Which of the 13 crystals of space group P3m1 that contain oxygen has a density of 5.005 g/cm³, within 0.100 g/cm³, is found by calculating candidates in turn with PET-OMat-S in UPET. The following table lists the mean atomic mass of the candidates, which is known beforehand.

```
candidate   mean atomic mass (u)
MgCd3Cu2O6                    49
ZnCd2SnO4                     59
CaZn3Cd2O6                    46
Mg2ZnO3                       27
CdCuO2                        52
Si2SnCO8                      26
HfSi2GeO8                     36
MnZnCd2O4                     51
ZnCuO2                        40
MgZn4O5                       37
CaZn2O3                       36
MgCdCo4O6                     39
YScO3                         36
```

For crystals of space group P3m1 that contain oxygen, earlier results indicate that the density is mostly higher where the mean atomic mass is higher. The choice of candidates follows this trend.

1. First candidate: MgCd3Cu2O6, with 5.770 g/cm³.
2. Too high, so a lower mean atomic mass is chosen: ZnCuO2, at 40 u. Result: 5.538 g/cm³.
3. To lower the result, CaZn2O3 is taken next, with a lower mean atomic mass of 36 u. It gives 4.287 g/cm³.
4. To raise the result, MgCdCo4O6 is taken next, with a higher mean atomic mass of 39 u. It gives 4.973 g/cm³.

The result is within the tolerance, so this is the crystal that was looked for.